Which of 11 crystals that contain palladium has a degree of spin polarisation near the Fermi level of 77.7 %, to within 2.0 %? We calculate the degree of spin polarisation near the Fermi level for one candidate at a time, using r2SCAN in VASP 6.6.1.

From earlier calculations we have the volume per atom for each candidate. These values are shown below.

| candidate | volume per atom (Å³) |
|---|---|
| MnFePd6 (P4/mmm) | 14.6 |
| PdRuGe (P4/nmm) | 15.3 |
| FePdTe2 (P-3m1) | 21.5 |
| MnCoPd6 (P4/mmm) | 14.6 |
| Ni3Pd (Cu3Au type) | 11.8 |
| Co2Ni2Pd (R-3m) | 11.7 |
| Mn2CoPd (P4/mmm) | 13.4 |
| MnCoNi3Pd3 (P-4m2) | 12.8 |
| NiPd (P-3m1) | 13.1 |
| Co3Pd2Pt2 (I4/mmm) | 13.4 |
| NiPd3 (C2/c) | 14.2 |

Earlier results for crystals that contain palladium show that volume per atom and degree of spin polarisation near the Fermi level mostly move in opposite directions, so that a larger volume per atom tends to go with a smaller value of degree of spin polarisation near the Fermi level. We use this to guide the choice among the candidates.

The search opens with FePdTe2, whose degree of spin polarisation near the Fermi level is 22.1 %. The value lies below the target, so the next candidate should have a smaller volume per atom. We take MnFePd6, with 14.6 Å³, and obtain 39.4 %. That falls short, so we pick a candidate with a smaller volume per atom, namely Ni3Pd (11.8 Å³), which yields 77.8 %. This crystal is therefore the one we were looking for.